**Search over strain along [110] under uniaxial stress for a target Fermi velocity of InCdTeSe (P4/mmm)**

Target: a Fermi velocity of 10.715 ×10⁵ m/s (within 0.070 ×10⁵ m/s) for InCdTeSe (P4/mmm). The strain along [110] under uniaxial stress is varied and each setting is calculated with PBE+D4 in CP2K 2026.2. Calculations are available only at 0, +1.5, +3 and +4.5 %.

Starting at 0 %, the run gives 11.186 ×10⁵ m/s. Because the first run, at the end of the range, gave too high a value, all remaining candidates lie on one side. The next is +3 %, with a result of 10.910 ×10⁵ m/s.

By linear estimate from the last two runs, the target lies near +5.1 %. The run at +4.5 %, the closest setting available, gives 10.568 ×10⁵ m/s. The target of 10.715 ×10⁵ m/s lies between the results for +3 % and +4.5 %, which are neighbouring settings, but neither result is within the tolerance. The closest is +4.5 %, with 10.568 ×10⁵ m/s. A straight line between the two results reaches the target at about +3.9 %.